Choice of pressure for a target volume per atom of MgZnSe2 (R3m)

For MgZnSe2 (R3m), the pressure giving a volume per atom of 24.226 Å³ (within 0.100 Å³) is determined by PBEsol calculations in SIESTA. The available settings are limited to 0, 1.5, 3, 4.5 and 6 GPa.

At 0 GPa, the first run yields 24.800 Å³.
The current value is too high, and pressure lowers the volume per atom. The search therefore moves to 1.5 GPa, which yields 24.183 Å³.
The run at 1.5 GPa gives 24.183 Å³ and meets the target of 24.226 Å³, after two runs.